My question here is which of 15 crystals that contain fluorine reaches a band gap of 7.48 eV, with a tolerance of 0.30 eV. I answered it by calculating candidates one after another with r2SCAN in GPAW.

For each candidate I already have the volume per atom from previous calculations, which the following table lists.

| candidate | structure | volume per atom (Å³) |
|---|---|---|
| MnClF | half-Heusler | 16.21 |
| MgF2 | fluorite | 9.94 |
| BiF3 | Fm-3m | 11.65 |
| MgVF5 | C2/c | 12.37 |
| LiPF6 | R-3 | 10.72 |
| RbMnF3 | cubic perovskite | 15.30 |
| Cs3Br2F | P-6m2 | 40.71 |
| NaCaF3 | cubic perovskite | 16.93 |
| CsBiF4 | R-3m | 19.86 |
| GeClF | P4/nmm | 17.25 |
| InF3 | R-3c | 14.49 |
| LiF | rock salt | 8.19 |
| Cs2PbClF6 | Fm-3m | 22.88 |
| RbMgF3 | cubic perovskite | 13.42 |
| ZnF2 | Pbcn | 11.33 |

For crystals that contain fluorine, previous results indicate that the band gap is mostly smaller when the volume per atom is larger. This tells me which candidate to take next.

1. A first calculation, for InF3, gives 5.08 eV.
2. Too low. The next choice is therefore LiF, with a smaller volume per atom of 8.19 Å³. Its result is 10.01 eV.
3. A linear estimate from the last two results places the target near a volume per atom of 11.42 Å³. The closest remaining candidate is ZnF2 (11.33 Å³), which gives 4.35 eV.
4. The straight line through the previous two points meets the target at a volume per atom near 9.59 Å³. I chose MgF2, at 9.94 Å³, as the nearest remaining candidate and found 7.34 eV.

The search is over: this is the crystal that meets the target of 7.48 eV.